# Finding a crystal with the wanted band gap among crystals of space group P-6m2

Which of 9 crystals of space group P-6m2 has a band gap of 0.85 eV, within 0.08 eV? We calculate the band gap one candidate at a time with G0W0@PBEsol in VASP 6.6.1. The crystal structures used here had been relaxed beforehand with PBE.

The table below lists the mean atomic mass of each candidate, which is already known.

<table>
<tr><th>candidate</th><th>mean atomic mass (u)</th></tr>
<tr><td>InB3N4</td><td>25.4</td></tr>
<tr><td>Y2MgSe4</td><td>74.0</td></tr>
<tr><td>AlBN2</td><td>16.5</td></tr>
<tr><td>Y2MgTe4</td><td>101.8</td></tr>
<tr><td>La2ZnP2Te</td><td>88.8</td></tr>
<tr><td>Sc3AlN4</td><td>27.2</td></tr>
<tr><td>Sr2TlAsI2</td><td>118.1</td></tr>
<tr><td>Al3InN4</td><td>31.5</td></tr>
<tr><td>ScAlN2</td><td>25.0</td></tr>
</table>

Earlier results for crystals of space group P-6m2 show that those with a higher mean atomic mass mostly have a smaller band gap, which helps choose where to look next.

1. The first candidate is Sc3AlN4, and its band gap comes out as 2.26 eV.
2. The result is too high, so the next mean atomic mass should be higher. Y2MgSe4 has 74.0 u. It gives 2.80 eV.
3. The result for Y2MgSe4 moved away from the target, against the rule of thumb, so the mean atomic mass is clearly not all that counts. We carry on with the search. Being too high, this points towards a higher mean atomic mass. The candidate Sr2TlAsI2, with a mean atomic mass of 118.1 u, gives 0.88 eV.

With that, the crystal we were after is found, after three runs.